# Finding the biaxial strain in the (001) plane at which Sr2HfTiO6 (Amm2) reached the effective electron mass we wanted

What we set out to find was the biaxial strain in the (001) plane that brought the effective electron mass of Sr2HfTiO6 (Amm2) to 2.051 mₑ within 0.008 mₑ, using r2SCAN calculations in VASP. Only the settings -0.75, 0, +0.75 and +1.5 % are admissible for the calculations.

Our first try was at 0 %, which came out at 1.907 mₑ.

The value so far was too low. One point could not tell us the direction, so a second run at +1.5 % was needed, and it gave 2.047 mₑ. The run at +1.5 % gave 2.047 mₑ, which met the target of 2.051 mₑ. In all we had made two runs.